This entry looks for the biaxial strain in its plane at which Ga3TeSeS (single layer) has an ionisation energy of 6.34 eV, within 0.01 eV. The runs use PBE0@PBE in GPAW 26.7.0. All calculations start from structures that had been relaxed with r2SCAN. Calculations can be run at 0, +0.75, +1.5 and +3 % and at no other settings.

The first run, at +1.5 %, gives 6.40 eV. Too high. A single run cannot show the direction, so 0 % is tried next. It gives 6.45 eV. A straight line through the last two runs reaches the target at about +3.30 %. The nearest available setting is +3 %. It gives 6.35 eV. This is within the tolerance of the target. The search ends.

Each run from the text above appears in the following table. Rows follow the order of the runs.

```
strain (%),ionisation energy (eV)
1.5,6.40
0,6.45
3,6.35
```